We want the biaxial strain in the (001) plane at which Co3Ni2Si10 (C2/m) has a density of 4.81 g/cm³, with a tolerance of 0.01 g/cm³. Each run is a PBE calculation in SIESTA 5.4.2. Runs can be done at -2.4, -1.2, 0, +1.2 and +2.4 %, and at no other setting.

The first setting tried is -2.4 %, which gives 4.99 g/cm³.

The next run uses -1.2 % and gives 4.93 g/cm³. This choice follows from two facts: the value so far is too high, and stretching a crystal usually lowers its density.

A linear estimate from the last two runs puts the target near +1.2 %. We use the closest available setting, +1.2 %. It gives 4.81 g/cm³.

This lies within the tolerance around the target, and the search is complete after three runs.

The table below lists all runs described above, in the order in which they were made.

<table>
<tr><th>strain (%)</th><th>density (g/cm³)</th></tr>
<tr><td>-2.4</td><td>4.99</td></tr>
<tr><td>-1.2</td><td>4.93</td></tr>
<tr><td>1.2</td><td>4.81</td></tr>
</table>